Which of 13 crystals of space group I-42m has a c-axis lattice thermal conductivity at 300 K of 46.2 W/(m K), within 2.0 W/(m K)? The c-axis lattice thermal conductivity at 300 K is calculated with PBEsol in VASP, one candidate at a time.

Below, each candidate is listed with its mean atomic mass, which is known beforehand.

\begin{tabular}{lr}
\hline
candidate & mean atomic mass (u) \\
\hline
TlAgHg2Te4 & 153.0 \\
Al4Sb2AsP & 57.2 \\
MgZn3S4 & 43.6 \\
CaLi2SiO4 & 18.3 \\
Cu2HgGeTe4 & 113.8 \\
MgIn2Se4 & 81.4 \\
Si7Sn & 39.4 \\
CaLi2GeO4 & 23.8 \\
B4Sb3As & 60.4 \\
MgZn3Se4 & 67.0 \\
Ga3InP4 & 56.0 \\
InAgHg2Te4 & 141.8 \\
MgZn3Te4 & 91.4 \\
\hline
\end{tabular}

For crystals of space group I-42m, earlier results show that mean atomic mass and c-axis lattice thermal conductivity at 300 K mostly move in opposite directions: a higher mean atomic mass usually means a lower c-axis lattice thermal conductivity at 300 K. The choice follows from this. We begin with MgZn3Te4. Its c-axis lattice thermal conductivity at 300 K comes out as 11.7 W/(m K). The value falls short of the target, which points to a crystal with a lower mean atomic mass. Ga3InP4 has 56.0 u, and its calculation gives 45.0 W/(m K). Since this result lies within the tolerance, this crystal is the one sought.